PET-MAD-S 1.6 calculations in UPET 0.3.1, one candidate at a time, seek a bulk modulus of 264 GPa (within 5 GPa) among 9 crystals of space group Pm that contain nitrogen. The table lists the volume per atom of each candidate, as obtained in earlier calculations.

```
candidate     volume per atom (Å³)
GaIn3AsN3                   16.973
Al2Ga3InN6                  11.682
Ge2SnN4                     13.664
Si2PbN4                     12.338
Ta8CN7                      13.108
ScAl2InN4                   12.640
SiC3N4                       7.416
Al2Ga4Sb2PN3                18.611
Ti4Ru2C3N3                  10.047
```

The choice is guided by earlier results for crystals of space group Pm that contain nitrogen: where the volume per atom is larger, the bulk modulus is mostly lower.

For Si2PbN4, the first candidate, the bulk modulus is 151 GPa. Too low. Next is SiC3N4, whose volume per atom is smaller at 7.416 Å³, giving 265 GPa. The value falls inside the tolerance, so the search stops with this crystal.